**Finding the share of Ni replaced by Pt that gives Ni6Si5Ge (Pm) a chosen mean nearest-neighbour distance**

PBE calculations in the unnamed plane-wave code are used to find the share of Ni replaced by Pt at which the mean nearest-neighbour distance of Ni6Si5Ge (Pm) equals 2.439 Å to within 0.005 Å. Runs are available at 0, 33.3, 66.7, 83.3 and 100 % and at no other settings.

Starting at 33.3 %, we get a result of 2.368 Å.

The result is lower than wanted. Which way to move is not yet known from one run, so the next calculation is at 0 %. It gives 2.352 Å.

The direction was wrong. A run at 66.7 %, on the other side, yields 2.409 Å.

The change was in the right direction but too small. Going further, to 100 %, gives 2.457 Å.

A straight line through the last two runs reaches the target at about 88 %. The nearest available setting is 83.3 %, which gives 2.441 Å.

That is within the tolerance, and the search stops here, after five runs in total.

For reference, the runs are listed below in the order in which they were made.

| share replaced (%) | mean nearest-neighbour distance (Å) |
|---|---|
| 33.3 | 2.368 |
| 0 | 2.352 |
| 66.7 | 2.409 |
| 100 | 2.457 |
| 83.3 | 2.441 |